Calculations at the PBEsol level with VASP 6.6.1 were used to find the strain along [010] under uniaxial stress for which the volume per atom of GaInSbAs (Pmm2) equals 28.29 Å³ to within 0.02 Å³. No runs are possible at settings other than -2.25, -1.5, -0.75 and 0 %.

The first calculation, performed at 0 %, yielded 28.40 Å³. The value obtained so far was too high. Since stretching a crystal usually gives it more volume, the search moved to -1.5 %, which gave 28.19 Å³. From a straight line through the two most recent points, the target is expected at about -0.79 %. The run at -0.75 %, the nearest available setting, yielded 28.29 Å³. The deviation from the target of 28.29 Å³ is smaller than the tolerance, and the search was stopped at this point.